At which uniaxial strain along x does the energy above the undeformed crystal of CdIn2Te4 (I-4) reach 0.8 meV/atom, within 0.2 meV/atom? PBEsol calculations in the unnamed code answer this. The answer is limited to the computed settings, which are -3, -2.25, -1.5 and -0.75 %.

The search begins at -0.75 % with a result of 0.2 meV/atom.

The current result is too low, and the energy rises as the crystal is deformed further. The search therefore moves to -1.5 %. This gives 0.9 meV/atom. With this run the target of 0.8 meV/atom is reached within the tolerance, after two runs in all.